Which of these 13 crystals that contain scandium comes to a band gap of 2.103 eV within 0.100 eV? Candidates are taken one at a time, with PBE calculations in FLEUR MaX-R8.1. The geometries used here come from an earlier relaxation with PBEsol. The mean atomic mass is available for all the candidates, as follows.

| candidate | mean atomic mass (u) |
|---|---|
| Sc2AlInN4 (I4/mmm) | 35.97 |
| Sc3Pb (I4/mmm) | 85.52 |
| ScAlGa2P4 (I2_12_12_1) | 41.91 |
| ScNbMnCo (P4mm) | 62.93 |
| ScAlN2 (P4/nmm) | 24.99 |
| LaScAl2O6 (R32) | 33.38 |
| ScZnGaC2 (P-4m2) | 40.82 |
| YSc2AlN4 (Pm) | 32.73 |
| Y2ScAlN4 (P2/m) | 38.22 |
| BaSc2Zr (P-6m2) | 79.62 |
| ScAlSb2 (P4/mmm) | 78.86 |
| Sc2InN3 (P-3m1) | 41.13 |
| ScN (zinc blende) | 29.48 |

For crystals that contain scandium, earlier data show a smaller band gap mostly accompanying a higher mean atomic mass. That trend informs which candidate comes next.

1. We begin with ScN. Its band gap is calculated as 2.428 eV.
2. As the result is above the target, the next candidate should have a higher mean atomic mass. Sc2AlInN4, at 35.97 u, comes out at 0.794 eV.
3. Linear estimate from the last two results: a mean atomic mass of about 30.77 u. The closest remaining candidate is YSc2AlN4, at 32.73 u, which gives 1.619 eV.

Stopping here. The target was 2.103 eV, and the results together with the guiding rule put the mean atomic mass between 29.48 u and 32.73 u. No candidate still to be tried falls within that window. The nearest we got was ScN's value of 2.428 eV.